Target: a strain normal to the plane of -0.42 % for TaNbCu6Te8 (P-42m), within 0.10 %, to be reached by adjusting the biaxial strain in the (110) plane. Runs use PBEsol in GPAW 26.7.0. Possible settings: -1.6, -0.8, +0.8 and +1.6 % only.

Run one is at -1.6 % and gives 1.04 %. Next run: -0.8 %, chosen because the value is too high and a crystal that is stretched in a plane usually gets thinner across it. It gives 0.50 %. By a straight line through the last two points, the target lies at about +0.56 %. The run at +0.8 %, the closest setting available, gives -0.47 %. Target reached within the tolerance after three runs, so no further runs are needed.